Maximum zone-centre phonon frequency without LO shift of Fe3PO7 (R3m) as a function of biaxial strain in the (0001) plane

Which biaxial strain in the (0001) plane gives Fe3PO7 (R3m) a maximum zone-centre phonon frequency without LO shift of 1028.5 cm⁻¹, within 0.4 cm⁻¹? Runs with PBEsol in the unnamed code settle it. Calculations can be done at -2.25, -1.5, -0.75 and 0 % and at no other setting.

The first run, at −0.75 %, gives 1023.5 cm⁻¹. This falls short of the target. To find the direction, a second run is made at −1.5 %. The result is 1026.3 cm⁻¹.

A straight line through the two latest runs points to about −2.09 %. The run at −2.25 %, closest to it, gives 1028.5 cm⁻¹. This meets the target of 1028.5 cm⁻¹ within the tolerance, and the search ends after three runs.